### NiSi2 (fluorite): choice of thickness of a film with (110) faces for a target surface energy

Question: which thickness of a film with (110) faces brings the surface energy of NiSi2 (fluorite) to 1.37 J/m², within 0.01 J/m²? Method: r2SCAN in the unnamed code. The settings that can be computed are 3.8, 7.6, 11.4 and 15.2 Å.

At 11.4 Å, the first result is 1.22 J/m². This is too low. One run does not show which way to go, so a second run is made at 3.8 Å. It gives 1.37 J/m². That is within the allowed distance from 1.37 J/m². The search is complete.